Searching among crystals of four elements for a target effective electron mass

Which of 12 crystals of four elements has an effective electron mass of 0.70 mₑ, within 0.07 mₑ? The effective electron mass is calculated for one candidate at a time with PBE in FLEUR MaX-R8.1. Prior to these calculations, the structures were relaxed with PBEsol. As a starting point, the table below gives the minimum direct gap of each candidate, taken from earlier calculations.

| candidate | minimum direct gap (eV) |
|---|---|
| ZrCdAu6Se6 (R3) | 0.675 |
| Sc2AlInN4 (P4/mmm) | 0.863 |
| Ba3Ti2SnO9 (Cmmm) | 2.444 |
| NaAsTeSe (R3m) | 1.240 |
| Rb2KBiF6 (Fm-3m) | 4.843 |
| Sc2AlGaN4 (P3m1) | 2.868 |
| BaZr2PbO6 (Pmm2) | 3.617 |
| Li2TaNbO6 (Fm-3m) | 2.050 |
| YScGaN3 (P3m1) | 1.795 |
| Ba2TaBiO6 (R-3) | 2.577 |
| Ba2ZrPbO6 (Fm-3m) | 2.438 |
| YNbPb2O6 (Fm-3m) | 2.316 |

Among crystals of four elements, a larger minimum direct gap has mostly gone together with a larger effective electron mass in earlier results, and the choice of candidates is guided by this. We start with Ba2ZrPbO6, which gives 0.37 mₑ. Because this is too low, the search moves to Sc2AlGaN4, a crystal with a larger minimum direct gap of 2.868 eV. Its result is 0.30 mₑ. The calculation for Sc2AlGaN4 does not follow the rule of thumb, since the result moves away from the target. Other factors besides the minimum direct gap matter, so we continue. With the result below the target, we continue with BaZr2PbO6, whose minimum direct gap is larger at 3.617 eV. It gives 0.69 mₑ. With this result, the crystal sought has been found, after three runs in total.